The aim is to find the pressure at which the mean nearest-neighbour distance of Sn2SeS3 (Cm) reaches 2.5739 Å, within 0.0020 Å. Calculations with r2SCAN+D3(BJ) in VASP 6.6.1 are used to answer this. Because the runs were restricted to 0, 1.5, 3 and 6 GPa, intermediate settings are not considered here.

At 1.5 GPa, the initial calculation yields 2.5829 Å.

Given that pressure usually brings the atoms closer together, and that the present value is too high, the setting 6 GPa follows. Its result is 2.5581 Å.

From a straight line through the latest two points, the target is expected at about 3.1 GPa. The next run therefore uses 3 GPa, the closest available setting, and yields 2.5742 Å.

This lies within the tolerance, and the search ends.